**Which of the antimony-doped crystals meets the substitution energy requirement**

This memo describes a search among 10 antimony-doped crystals for a crystal whose substitution energy is 0.6 eV, within 0.1 eV. Each candidate is calculated in turn with MACE-MPA-0 in MACE 0.3.16.

The table below lists the distance to the site's neighbours of every candidate, taken from earlier calculations.

| candidate | crystal structure | defect | mean distance to neighbours (Å) |
|---|---|---|---|
| MnS | R-3m | Sb-doped, cell of 28 atoms | 2.712 |
| MgZn3TeS3 | P3m1 | Sb-doped, cell of 32 atoms | 2.581 |
| Ge7Sn | P3m1 | Sb-doped, cell of 32 atoms | 2.651 |
| ZnCu2SiS4 | Pmn2_1 | Sb-doped, cell of 32 atoms | 2.535 |
| Cd5Hg2Te6Se | Imm2 | Sb-doped, cell of 28 atoms | 2.813 |
| Si6GeC5 | Cm | Sb-doped, cell of 48 atoms | 2.450 |
| SmMn2Si2 | I4/mmm | Sb-doped, cell of 25 atoms | 2.616 |
| ZnSnO3 | R3c | Sb-doped, cell of 40 atoms | 2.277 |
| Be2SiGeAs4 | I-4 | Sb-doped, cell of 40 atoms | 2.624 |
| ZrSeF2 | P4/mmm | Sb-doped, cell of 32 atoms | 2.263 |

For antimony-doped crystals, earlier results indicate that the substitution energy is mostly lower where the distance to the site's neighbours is larger. The choice of candidates follows this trend.

Starting with Sb-doped SmMn2Si2, the calculated substitution energy is 1.0 eV.

Since the value is too high, the next choice is Sb-doped Ge7Sn, with a larger distance to the site's neighbours of 2.651 Å. The result is 0.3 eV.

A straight line through the last two results puts the target at a distance to the site's neighbours of about 2.636 Å. Of the candidates left, Sb-doped Be2SiGeAs4 comes nearest, at 2.624 Å, and it gives 0.8 eV.

The search stops here. Based on the results collected and the rule used for the search, the crystal we are looking for should have a distance to the site's neighbours between 2.624 Å and 2.651 Å, but no candidate that has not yet been tried lies in that interval. The nearest value found was 0.8 eV, for Sb-doped Be2SiGeAs4.